# Searching crystals that contain aluminium for a chosen transverse speed of sound

The task is to find, among 11 crystals that contain aluminium, one with a transverse speed of sound of 3.93 km/s, give or take 0.10 km/s. Each candidate is calculated in turn with PBEsol in GPAW. For each candidate, the volume per atom comes from earlier calculations. They are listed below.

| candidate | volume per atom (Å³) |
|---|---|
| Al2CoAg (P4/mmm) | 13.7 |
| Al2InBiP2 (Cm) | 25.3 |
| Rb2KAlF6 (Fm-3m) | 16.2 |
| Sc3AlN4 (Pm-3m) | 10.6 |
| TiAl5Rh (P4/mmm) | 15.9 |
| AlInS2 (Pmn2_1) | 21.5 |
| GaAlSb2 (P-4m2) | 28.8 |
| Ti2AlB (P6_3/mmc) | 14.8 |
| YAlO3 (cubic perovskite) | 10.0 |
| AlIn2SbAs2 (Imm2) | 28.2 |
| Al4CoRh2Ru (P4mm) | 12.8 |

In earlier results for crystals that contain aluminium, those with a larger volume per atom mostly had a lower transverse speed of sound. This rule shapes which candidate comes next.

First up is YAlO3, with a result of 5.19 km/s. The result is too high. The next pick is Rb2KAlF6, with a larger volume per atom of 16.2 Å³. It returns 2.35 km/s. A linear estimate from the last two results points to a volume per atom near 12.8 Å³. The closest remaining candidate is Al4CoRh2Ru, with 12.8 Å³. Its result is 3.96 km/s. That makes this crystal the answer. It took three runs to find it.